My question here is simple: what strain along [010] under uniaxial stress brings the volume per atom of AlGaIn2N4 (Pm) to 13.239 Å³, give or take 0.010 Å³? To find out, I ran PBEsol calculations in VASP. I could only run the calculations at -1, 0, +1 and +2 %, so the answer has to come from those settings.

The first calculation, at 0 %, comes out at 13.144 Å³.

So far the value was too low. It is well established that stretching a crystal usually gives it more volume, so the next setting to try was +2 %, and it gave 13.260 Å³.

The target lies between the results at 0 % and +2 %, so I tried +1 %, which lies between them. It gives 13.203 Å³.

In the end no setting did the job. +1 % and +2 % are neighbours in the range, and the target of 13.239 Å³ lies between their results, but neither lands within the tolerance. The closer of the two is +2 %, with 13.260 Å³. A straight line between them would reach the target at about +1.6 %.

The table below lists every run I have just described, in the order in which I carried them out.

| strain (%) | volume per atom (Å³) |
|---|---|
| 0 | 13.144 |
| 2 | 13.260 |
| 1 | 13.203 |